# A search of point defects in crystals that contain tellurium by change in volume per atom

Which of 8 point defects in crystals that contain tellurium has a change in volume per atom of 2.57 %, within 0.04 %? To find out, I calculated the change in volume per atom for one candidate at a time. I used SevenNet-0+D3(BJ) in SevenNet 0.13.0.

Earlier calculations give the distance to the site's neighbours for every candidate. We collect them in the following table.

```json
[
  {"candidate": "GaIn3TeSe3", "crystal structure": "P3m1", "defect": "S-doped, cell of 32 atoms", "mean distance to neighbours (Å)": 2.548},
  {"candidate": "MnBi2Te2Se2", "crystal structure": "Cm", "defect": "S-doped, cell of 28 atoms", "mean distance to neighbours (Å)": 2.770},
  {"candidate": "Mo2Te2SeS", "crystal structure": "P3m1", "defect": "12.5% Sb", "mean distance to neighbours (Å)": 2.716},
  {"candidate": "W4TeS7", "crystal structure": "P3m1", "defect": "P-doped, cell of 36 atoms", "mean distance to neighbours (Å)": 2.443},
  {"candidate": "ZrHf3Te3Se5", "crystal structure": "Pm", "defect": "Cl-doped, cell of 24 atoms", "mean distance to neighbours (Å)": 2.676},
  {"candidate": "GaIn3Te2Se2", "crystal structure": "P3m1", "defect": "P-doped, cell of 32 atoms", "mean distance to neighbours (Å)": 2.430},
  {"candidate": "In2CuAgTe2Se2", "crystal structure": "C2", "defect": "Sb-doped, cell of 32 atoms", "mean distance to neighbours (Å)": 2.687},
  {"candidate": "Sb2Te2Se", "crystal structure": "R-3m", "defect": "25% I", "mean distance to neighbours (Å)": 3.191}
]
```

Earlier results for point defects in crystals that contain tellurium show a trend. Those with a larger distance to the site's neighbours mostly have a larger change in volume per atom. We use this to guide the choice. The first candidate is S-doped GaIn3TeSe3. Its change in volume per atom comes out as −0.88 %. The result falls short of the target. The next crystal needs a larger distance to the site's neighbours. Sb2Te2Se with 25% I fits this with 3.191 Å. Its result is 2.57 %. The result lies within the tolerance. This crystal is the answer, found after two runs.